# Searching crystals of four elements for a given volume per atom

Target: a volume per atom of 14.27 Å³, within 0.50 Å³. Candidates: 10 crystals of four elements. Method: r2SCAN+D3(BJ) in the unnamed code, one calculation at a time. The mean atomic mass is known for all of them. It is listed below.

```
candidate,structure,mean atomic mass (u)
SrMgTi2O6,Fm-3m,30.4
LiH3CO3,Pna2_1,8.7
CaMgSn2O6,R3,39.8
WMoSe2S2,Cm,83.6
Lu4TeSeC2,R3m,116.3
ZrSn2Se2S4,P3m1,68.3
Ga2SiGeO7,Cm,32.0
HC4BrN,P-1,20.4
BaSrHf2O6,Pmc2_1,67.8
PtMoSeS3,Pm,77.7
```

Among crystals of four elements, earlier results link the two properties. When the mean atomic mass is higher, the volume per atom is mostly larger. The choice follows this.

The first candidate is SrMgTi2O6. Its volume per atom comes out at 11.39 Å³.

Since the result is too low, the next candidate has a higher mean atomic mass. This is CaMgSn2O6, with 39.8 u. Its result: 12.11 Å³.

The last two results define a straight line. It meets the target near a mean atomic mass of 68.0 u. Closest left: BaSrHf2O6, at 67.8 u, giving 14.07 Å³.

The result is within the tolerance. The search ends with this crystal.